### Matching a wanted volume per atom within a set of crystals that contain lead

Here we have 12 crystals that contain lead. We want one whose volume per atom is 24.73 Å³, give or take 0.70 Å³. The runs use r2SCAN in the unnamed plane-wave code, one candidate at a time. The known values of the mean atomic mass are these:

| candidate | mean atomic mass (u) |
|---|---|
| PbO (rock salt) | 111.60 |
| BaSrZrPbO6 (Pmmm) | 61.94 |
| HgPbS2 (P-4m2) | 117.98 |
| Si6GeSn2PbC6 (Pm) | 47.36 |
| PtPb3Te2Se2 (Pm) | 153.73 |
| TiTa2RuPb4O12 (I4/mmm) | 76.58 |
| Pb3O4 (P4_2/mbc) | 97.94 |
| CaTi2PbO6 (P4/mmm) | 43.90 |
| K2HfPbO4 (P-3m1) | 65.99 |
| Mg2PbSe2S (P-3m1) | 74.30 |
| Pb2Bi (P6/mmm) | 207.79 |
| Ge2Pb2C (Cm) | 114.33 |

For crystals that contain lead, earlier results link mean atomic mass and volume per atom. Where the mean atomic mass is higher, the volume per atom is mostly larger too. This helps us pick candidates.

We begin with TiTa2RuPb4O12 and obtain 12.87 Å³.

The result is too low. A crystal with a higher mean atomic mass should help. We choose PtPb3Te2Se2, at 153.73 u, and get 30.74 Å³.

A linear estimate through the two most recent results gives a mean atomic mass of about 127.78 u. Of the candidates still available, HgPbS2 lies nearest at 117.98 u, and its result is 30.60 Å³.

The result is too high. A crystal with a lower mean atomic mass should help. We choose Pb3O4, at 97.94 u, and get 18.77 Å³.

The straight line through the last two results reaches the target at a mean atomic mass of about 108.04 u, and PbO (111.60 u) is closest among those left. It gives 17.73 Å³.

The result for PbO moved away from the target, against the rule of thumb. So the mean atomic mass is not all that counts. We continue the search. Since the value falls short, we look for a higher mean atomic mass and choose Ge2Pb2C, with 114.33 u. Its result is 24.37 Å³.

This crystal meets the target of 24.73 Å³. The search ends after six runs.